This memo records a search for the biaxial strain in the (001) plane at which Si2Ge3Sn (Cc) reaches a minimum direct gap of 0.58 eV, give or take 0.03 eV. All runs use r2SCAN in VASP. The settings open to me are -1.5, -0.75, 0, +0.75 and +1.5 %. Nothing in between can be run.

At -1.5 % the result is 1.07 eV. The first run was at the end of the setting range, and its value was too high. With only one direction left, I moved to -0.75 %, which gave 0.94 eV. A linear estimate from the last two points puts the target near +1.33 %. I ran the closest setting, +1.5 %, and got 0.40 eV. From the last two runs, a linear estimate points to about +0.75 %, so I chose +0.75 % as the nearest available setting. It gives 0.59 eV. That meets the target within tolerance. I ended the search after four runs.